Finding a crystal with a wanted band gap among crystals that contain antimony

This search covers 12 crystals that contain antimony. The aim is a band gap of 0.47 eV, with a tolerance of 0.04 eV, and the band gap is computed with LDA in FLEUR MaX-R8.1 for one candidate at a time. We did not relax the structures with the same method. They had been relaxed with r2SCAN before these calculations. The mean atomic mass is already known for each candidate and is listed in the table below.

| candidate | structure | mean atomic mass (u) |
|---|---|---|
| CsZnSb | P-6m2 | 106.7 |
| AlSbAs2 | P-4m2 | 74.6 |
| B3Sb2P | Cmc2_1 | 51.2 |
| AlGaSbP | Cm | 62.4 |
| Ta3Sb2 | R-3m | 157.3 |
| MgCuSb | half-Heusler | 69.9 |
| BaSbH | R3m | 86.7 |
| Al2GaSb3 | I-4m2 | 81.5 |
| Na2BiSbO6 | R3 | 47.3 |
| Ba2AgSb | Heusler | 126.1 |
| NaSbO3 | P4/mbm | 38.5 |
| B2SbAs | P-4m2 | 54.6 |

A useful guide comes from earlier results for crystals that contain antimony: where the mean atomic mass is higher, the band gap is mostly smaller.

Our first calculation was for B2SbAs. Its band gap is 0.80 eV.

That is too high, so the next candidate should have a higher mean atomic mass. We chose Al2GaSb3, whose mean atomic mass is 81.5 u, and it gives 0.56 eV.

A linear estimate from the two most recent results gives a mean atomic mass of about 91.6 u. The nearest remaining crystal is BaSbH, with 86.7 u, and it gives 0.31 eV.

The search has ended without a match. Taken together, the results so far and the rule that guided the search place the wanted crystal at mean atomic mass between 81.5 u and 86.7 u, but none of the untried candidates falls in that range. The nearest result came from Al2GaSb3, at 0.56 eV.